Calculations with rev-vdW-DF2 in CP2K 2026.2, one candidate at a time, are used to find which of 10 crystals of 5 elements has a band gap of 0.88 eV, within 0.08 eV. The crystal structures used here had been relaxed beforehand with PBE.

The mean atomic mass is already known for every candidate, as listed below.

| candidate | structure | mean atomic mass (u) |
|---|---|---|
| GePb3Te2SeS | Pmm2 | 132.6 |
| ScAlGaBN4 | Aem2 | 26.1 |
| Y3ZnTlAs3P | R3m | 88.0 |
| BaSrHfTiO6 | Pmmm | 54.7 |
| Sc3AlGa2B2N8 | C2 | 27.2 |
| Y3ZnTlAs2P2 | Cmm2 | 83.1 |
| Sc2GaInCd2O8 | C2/m | 44.8 |
| ScAl2Ga4InN8 | I-4m2 | 37.8 |
| Al3GaIn2P2N4 | P1 | 41.5 |
| Ge3PbTe2SeS | Pmm2 | 98.9 |

We can be guided by a trend seen before in crystals of 5 elements: those with a higher mean atomic mass mostly have a smaller band gap.

We start with BaSrHfTiO6. The calculation gives 2.26 eV. This is too high, so we turn to a crystal with a higher mean atomic mass: Ge3PbTe2SeS, with 98.9 u. It gives 0.16 eV. A straight line through the last two results puts the target at a mean atomic mass of about 83.7 u. Of the remaining crystals, Y3ZnTlAs2P2 comes nearest (83.1 u), and it gives 0.90 eV. This is the crystal we were looking for, so the search ends after three runs.